The aim is a band gap of 3.14 eV (within 0.10 eV) among 13 films that contain nitrogen. PBEsol calculations in the unnamed plane-wave code treat one candidate at a time. Earlier calculations give the mean nearest-neighbour distance of each candidate, as listed below.

| candidate | crystal structure | film | mean nearest-neighbour distance (Å) |
|---|---|---|---|
| TaMoN(101) | P4/nmm | 11.4 Å | 2.125 |
| Al5GaN6(10-10) | P31m | 9.4 Å | 1.848 |
| Sr10N5Cl2F3(001) | – | 13 Å, Cl at the surface | 2.555 |
| TiN(110) | rock salt | 7.4 Å | 2.011 |
| ZnAlNO(100) | Pca2_1 | 5.5 Å | 1.786 |
| HfTiCN(11-20) | R3m | 9.4 Å | 2.087 |
| Ti4MoN5(100) | C2/m | 8.6 Å | 1.983 |
| Zr2AsN(110) | P4/mmm | 7.6 Å | 2.340 |
| Zr2HfN3(010) | C2/m | 9.6 Å | 2.184 |
| Sc4AlGaN6(010) | C2/m | 9.2 Å | 2.049 |
| Sc2GaInN4(010) | P2_1/m | 7.9 Å | 2.061 |
| ZnCN2(110) | I-42d | 12.4 Å | 1.401 |
| ScInN2(010) | Cm | 8.9 Å | 2.065 |

For films that contain nitrogen, earlier results show that a larger mean nearest-neighbour distance mostly goes with a smaller band gap. This trend guides the choice of the next candidate. We begin with Zr2AsN(110), obtaining 0.00 eV. Next is ZnCN2(110), whose mean nearest-neighbour distance of 1.401 Å is smaller. Its result is 3.12 eV. Matching the target of 3.14 eV, this crystal is the one sought, found after two runs.